### A search over share of Nb replaced by Hf for a given volume per atom in Nb2C (CdI2 type)

The question is at which share of Nb replaced by Hf the volume per atom of Nb2C (CdI2 type) reaches 15.09 Å³, to within 0.07 Å³. We answer it by calculation with PET-OMat-S in UPET 0.3.1. The calculations are limited to a fixed set of settings, namely 0, 33.3, 50, 83.3 and 100 %, and no values in between are available.

At 83.3 %, the starting point, the result is 16.14 Å³.
The value is above the target. With a single point the direction is not yet known, so a second run follows at 100 %. It gives 16.57 Å³.
If we draw a straight line through the last two points, it meets the target near 43 %. We take 50 %, the closest setting we have, and obtain 15.31 Å³.
Since the change went the right way but not far enough, the next run is at 0 %. It gives 14.30 Å³.
A linear estimate from the last two runs puts the target at roughly 39 %. The nearest setting is 33.3 %, which gives 14.95 Å³.
No setting delivers a result within the tolerance. The target of 15.09 Å³ is bracketed by the adjacent settings 33.3 % and 50 %, but neither one is close enough. We therefore report 33.3 %, with 14.95 Å³, as the nearest, and note that a linear estimate puts the target at about 40 %.